Among 10 films with (11-20) faces that contain arsenic, which one has an electron affinity of 4.31 eV? The tolerance is 0.03 eV. Candidates are calculated one after another with r2SCAN in GPAW. The geometries used here come from an earlier relaxation with PBE.

Earlier calculations provide one band gap per candidate. The table lists these values.

| candidate | crystal structure | film | band gap (eV) |
|---|---|---|---|
| GaInAs2(11-20) | P3m1 | 6.3 Å | 1.121 |
| AlGa2SbAs2(11-20) | P3m1 | 8.3 Å | 1.201 |
| GaAs(11-20) | wurtzite | 10.1 Å | 1.494 |
| GaInAsP(11-20) | R3m | 6.2 Å | 0.709 |
| CdSiAs2(11-20) | – | 8 Å, As at the surface | 0.518 |
| LiGaAsI(11-20) | R3m | 10.4 Å | 1.319 |
| AlGaAsN(11-20) | P3m1 | 5.4 Å | 0.760 |
| AlGa2As2P(11-20) | P3m1 | 6.0 Å | 0.663 |
| GaInAsN(11-20) | P3m1 | 7.6 Å | 0.770 |
| Al2GaAsP2(11-20) | P3m1 | 7.9 Å | 1.573 |

Within films with (11-20) faces that contain arsenic, the band gaps and electron affinities from earlier results mostly move in opposite directions. A larger band gap thus points to a smaller electron affinity. This guides which candidate is tried next.

We start with AlGa2As2P(11-20). The calculation gives 4.87 eV.

The target is lower than this result. A candidate with a larger band gap is therefore chosen. LiGaAsI(11-20), at 1.319 eV, gives 3.90 eV.

A straight line through the last two results puts the target at a band gap of about 1.042 eV. Of the crystals left, GaInAs2(11-20) comes nearest with 1.121 eV, and it gives 4.35 eV.

The target is estimated at a band gap of about 1.139 eV by a straight line through the last two points, and AlGa2SbAs2(11-20), with 1.201 eV, is the closest remaining choice. It gives 3.97 eV.

The search does not find the wanted crystal. Its band gap is expected between 1.121 eV and 1.201 eV, according to the results and the guiding rule. No untried candidate has a band gap in that interval. The best result so far belongs to GaInAs2(11-20), with 4.35 eV. This conclusion rests on four runs in total.